## Step by step: choosing the biaxial strain in the (11-20) plane for a wanted volume per atom in Al3InP4 (P3m1)

The task: find the biaxial strain in the (11-20) plane at which Al3InP4 (P3m1) has a volume per atom of 22.91 Å³, give or take 0.07 Å³. Calculations with PBE, run in GPAW, will answer it. Keep in mind that runs can only be done at the following settings: 0, +1, +2 and +3 %.

To begin, a run at +3 % yields 23.12 Å³. So far the value is too high. Since stretching a crystal usually gives it more volume, the next setting should lie on the side this points to, so we try +2 %. It gives 22.79 Å³. Since +2 % and +3 % are neighbouring settings and their results lie on opposite sides of 22.91 Å³, there is nothing in between to try, and neither result is within the tolerance. The best we can report is +2 %, with 22.79 Å³. Linear interpolation between the two gives about +2.4 % as the point where the target would be reached.